**Screening crystals that contain sulfur for a target formation energy**

Among 12 crystals that contain sulfur, we look for one with a formation energy of −1.5417 eV/atom within 0.0500 eV/atom, calculating candidates one at a time with r2SCAN in GPAW.

Known values of mean atomic mass for the candidates are given below.

```
candidate           mean atomic mass (u)
Ag8S (F-43m)                       99.45
Pb5SeS4 (C2/m)                    124.32
CdCu2SnSe2S2 (P1)                  72.53
ZnCd2HgS4 (P3m1)                   77.38
HfGeSO2 (P4/mmm)                   63.04
ZnCd3TeSe2S (Amm2)                 90.03
AlHgSbS (R3m)                      95.35
Rb2CdSeSO6 (R-3m)                  44.58
ScCuS2 (P3m1)                      43.16
Rb2TaAgS4 (Fddd)                   73.50
SnPb3S4 (Pmm2)                    108.57
Zn2Cd9HgS12 (Cm)                   71.99
```

Previous results for crystals that contain sulfur link a higher mean atomic mass mostly to a higher formation energy, and the choice is based on this.

1. The first candidate, AlHgSbS, gives −0.3961 eV/atom.
2. The value exceeds the target, so Rb2CdSeSO6, with a lower mean atomic mass of 44.58 u, comes next and gives −1.5225 eV/atom.

This is the crystal sought, and the search ends.